The aim was an elastic constant C44 of 33 GPa for Te (P3_121), within 1 GPa, by adjusting the pressure. All runs were r2SCAN calculations in VASP. I should mention that I'm limited to 0, 0.5, 1, 1.5 and 2 GPa, and runs at any other setting aren't possible.

A first calculation at 0 GPa came out at 24 GPa.

The opening run took the setting at one limit of the range and fell short. Every remaining candidate therefore lay on one side, and 1 GPa came next, giving 33 GPa. That falls within the tolerance, so no further runs were needed.